The question is at which strain along [100] under uniaxial stress the density of MnFeCoNi (Pmmm) reaches 8.843 g/cm³, to within 0.006 g/cm³. Calculations with UPET 0.3.1 at the PET-OMat-S level are used to answer it. Calculations are, however, available only at -2, -1, 0 and +1 %, so the answer must be drawn from these settings alone.

The first run, at -1 %, gives 8.807 g/cm³.

Because stretching a crystal usually lowers its density, a value that is too low indicates which side of the range to explore. The next run, at -2 %, yields 8.841 g/cm³. With the target met to within the tolerance, nothing further is required.